**Search over pressure for a chosen mean nearest-neighbour distance of ZrTiPb2O6 (P4/mmm)**

I looked for the pressure that gives ZrTiPb2O6 (P4/mmm) a mean nearest-neighbour distance of 2.1495 Å, allowing 0.0010 Å either way. The calculations use MACE-MPA-0 in MACE. The available runs cover 0, 2.5, 5 and 7.5 GPa and nothing in between.

The first run, at 2.5 GPa, gives 2.1582 Å.

At this point the value was too high, and it is known that pressure usually brings the atoms closer together. Following that, I tried 5 GPa, which gave 2.1493 Å. This lies close enough to the target of 2.1495 Å, and I stopped after two runs.